## The band gap across crystals of two elements and the search for a target value

Using PBE+D3(BJ) in Quantum ESPRESSO, we calculate the band gap of 13 crystals of two elements one by one until a value of 0.9 eV, within 0.2 eV, is found. The crystal structures had been relaxed with PBEsol before these calculations. As a guide, the known values of the mean atomic mass are listed below for each candidate.

```
candidate	structure	mean atomic mass (u)
AlP	zinc blende	29
LaC2	I4/mmm	54
BAs	zinc blende	43
SnO2	P1	50
InF3	ReO3 type	43
SnC	P6_3mc	65
SnC	rock salt	65
BN	wurtzite	12
RbCl	CsCl type	60
CaBi2	Cmcm	153
Li3N	P6/mmm	9
CuSe2	Pnnm	74
KCl	rock salt	37
```

The choice of the next candidate follows a tendency seen in earlier results for crystals of two elements, where a higher mean atomic mass mostly goes with a smaller band gap.

1. We start with KCl, which gives 5.3 eV.
2. The value exceeds the target, so we turn to a higher mean atomic mass and calculate CuSe2 (74 u), which yields 0.0 eV.
3. With the result below the target, we continue with RbCl, whose mean atomic mass is lower at 60 u. It gives 5.1 eV.
4. With the result above the target, we continue with SnC (P6_3mc), whose mean atomic mass is higher at 65 u. It gives 0.9 eV.

The search thus ends with this crystal, which meets the target within the tolerance.